The target is a density of 7.3 g/cm³, within 0.2 g/cm³, and the candidates are 10 crystals that contain calcium. Calculations with MACE-MPA-0 in MACE 0.3.16 are run for one candidate after another. The mean atomic mass of each candidate is already known and is listed below.

| candidate | mean atomic mass (u) |
|---|---|
| Ca2CuCl2O2 (I4/mmm) | 35 |
| Ba2SrCa15 (C2/m) | 54 |
| CaCdBi4O12 (Pm) | 66 |
| CaMgS2 (R-3m) | 32 |
| SrCaVO4 (I4mm) | 35 |
| Ca4SeO3 (Pm-3m) | 36 |
| CaAg4Bi2 (R-3m) | 127 |
| CaZr2PbO6 (R3m) | 53 |
| Ca2CuOsO6 (Fm-3m) | 43 |
| Ca2HfO4 (Pbam) | 46 |

Earlier results for crystals that contain calcium show that those with a higher mean atomic mass mostly have a higher density. The next candidate is chosen with this in mind.

The first crystal to be calculated is CaMgS2, and the result is 2.6 g/cm³. Since the value is too low, a candidate with a higher mean atomic mass is chosen next. This is CaCdBi4O12, whose mean atomic mass is 66 u, and its result is 7.2 g/cm³. This value matches 7.3 g/cm³ within the tolerance, so this crystal is the one that was looked for.